This entry finds the pressure at which the mean nearest-neighbour distance of PtIrGe2 (Pmn2_1) reaches 2.4498 Å, within 0.0010 Å. Calculations with r2SCAN in VASP 6.6.1 supply each value. Only the settings 0, 3, 6, 9 and 12 GPa are available for this search.

A first run at 3 GPa returns 2.4644 Å. So far the result is too high, and pressure usually brings the atoms closer together. The next run therefore uses 6 GPa and yields 2.4567 Å.

A straight line through the last two runs reaches the target at about 8.7 GPa. The nearest available setting is 9 GPa, and it gives 2.4495 Å. This meets the target of 2.4498 Å within the tolerance, so no further run follows.

The table that follows collects the runs described above in chronological order.

\begin{tabular}{lr}
\hline
pressure (GPa) & mean nearest-neighbour distance (Å) \\
\hline
3 & 2.4644 \\
6 & 2.4567 \\
9 & 2.4495 \\
\hline
\end{tabular}